For Ba2LaNbO6 (C2/m), the aim is a volume per atom of 15.747 Å³, within 0.010 Å³. The strain along [100] under uniaxial stress is varied, and each setting is calculated with PBEsol in the unnamed code. Calculations are available only at -2, -1, 0, +1 and +2 %.

At +2 %, the first calculation gives 15.944 Å³. So far the value is too high. The relevant fact is that stretching a crystal usually gives it more volume. Accordingly, +1 % is tried next. Its result is 15.880 Å³.

The last two runs define a straight line that meets the target at roughly -1.1 %. The setting -1 % lies closest to this. It gives 15.753 Å³. The target of 15.747 Å³ is thus met within the tolerance. The search ends after three runs.